Log: screening crystals that contain scandium by longitudinal speed of sound

Goal: among 8 crystals that contain scandium, one with a longitudinal speed of sound of 7.73 km/s, within 0.09 km/s. I run SevenNet-0 in SevenNet on the candidates one after the other.

From earlier calculations I already have the mean nearest-neighbour distance of each candidate:

| candidate | structure | mean nearest-neighbour distance (Å) |
|---|---|---|
| Sc7GaN8 | Pmm2 | 2.0836 |
| ScAgF4 | R-3m | 2.1782 |
| ScNi2Ge2 | I4/mmm | 2.4700 |
| ScInN2 | P4/nmm | 2.2645 |
| LuScSi2O7 | C2/c | 1.7337 |
| ScNb2VB4 | P1 | 2.0936 |
| Y2ScBiO6 | R3 | 2.1954 |
| Sc2GaInO6 | R3 | 2.0391 |

From what I have seen before for crystals that contain scandium, the longitudinal speed of sound tends to fall as the mean nearest-neighbour distance rises. I pick candidates on that basis.

Candidate 1 is ScInN2. Result: 6.89 km/s.

Too low. I moved to Sc7GaN8, whose mean nearest-neighbour distance is smaller (2.0836 Å), and got 7.68 km/s.

Close enough to 7.73 km/s. This is the one.